**Pressure as a route to a target volume per atom in Al4InSb5 (R3m)**

At which pressure does the volume per atom of Al4InSb5 (R3m) reach 30.7 Å³, within 0.1 Å³? Calculations with PET-OMat-S in UPET 0.3.1 answer this. Runs could be performed at 0, 1, 2 and 3 GPa and at no other settings.

The first run, at 0 GPa, gives 31.4 Å³.

The value so far was too high. Since pressure lowers the volume per atom, the next run moved to 1 GPa, which gave 30.8 Å³.

That result is within the tolerance, and no further runs were needed.